Which of 8 crystals of space group P-4m2 that contain silicon has an elastic constant C13 of 91.4 GPa, within 4.0 GPa? The elastic constant C13 is calculated for one candidate at a time with PET-MAD-S 1.6 in UPET.

Earlier calculations give the volume per atom of each candidate, as listed below.

```
candidate,volume per atom (Å³)
Y3Si2F,23.65
SiGe3,22.13
Zr2CuAuSi4,16.34
Hf2CuAuSi4,15.87
SiGe2Pb,26.27
Ti2CuAuSi4,14.41
MoSiC2,11.68
HfSiC2,12.85
```

For crystals of space group P-4m2 that contain silicon, earlier results suggest that the elastic constant C13 is mostly lower where the volume per atom is larger. The choice of candidates follows this trend.

The calculation for MoSiC2, the first candidate, gives 169.7 GPa. Too high, so SiGe3 is tried next, with a larger volume per atom of 22.13 Å³. Its result is 49.8 GPa. Too low, so Zr2CuAuSi4 is tried next, with a smaller volume per atom of 16.34 Å³. Its result is 85.3 GPa. On a straight line through the two latest results, the target corresponds to a volume per atom near 15.35 Å³. Next is Hf2CuAuSi4, the closest of those left at 15.87 Å³. It gives 89.1 GPa. With this result the target is met, and the search among the crystals is complete.